The aim is a crystal among 8 crystals that contain nitrogen whose density of states near the Fermi level is 0.4 states/eV per atom, within 0.1 states/eV per atom. The density of states near the Fermi level is obtained with revPBE in FLEUR MaX-R8.1 for one candidate after another. Before these calculations, all structures had been relaxed with LDA.

Below, each candidate is listed with its known mean atomic mass.

```
candidate	mean atomic mass (u)
Fe4N (P-43m)	47
Nb2W3C2N3 (Pm)	80
Mn4N (P-43m)	47
HfTaNb2N4 (P2/m)	75
ZrVSiN (R3m)	46
ZrWSiN (R3m)	79
TiRu2WN2 (P4mm)	77
TiRu2MoN2 (P4mm)	62
```

Earlier data on crystals that contain nitrogen show that the density of states near the Fermi level is mostly lower where the mean atomic mass is higher. This holds for crystals that contain nitrogen and directs the search.

The search starts with Fe4N, which gives 1.2 states/eV per atom. Since the value is above the target, Nb2W3C2N3 is chosen for its higher mean atomic mass of 80 u. Its result is 0.2 states/eV per atom. A linear estimate from the last two results gives a mean atomic mass of about 73 u. Of the remaining candidates, HfTaNb2N4 (75 u) is closest. It yields 0.4 states/eV per atom. This is the crystal that was looked for, and the search ends.